# Finding the strain along a shortest lattice vector under uniaxial stress that gives BiIO (single layer) its desired minimum direct gap

At which strain along a shortest lattice vector under uniaxial stress does the minimum direct gap of BiIO (single layer) reach 2.03 eV, within 0.02 eV? Calculations with PBE in FLEUR are used to answer this question. Before these calculations, the structures were relaxed with a different method, LDA. Within this study, a crystal can be computed at 0, +1, +2 and +3 % only.

Starting at +3 % gives a value of 1.82 eV. With the extreme setting of the first run giving too low a result, every remaining candidate lay on a single side of it. Of these, +2 % was tried next, and the calculation returned 1.93 eV. A straight line through the previous two results meets the target at approximately +1.1 %. Running at the nearest available setting, +1 %, gives 2.03 eV. With this result inside the tolerance, the search is complete after three runs.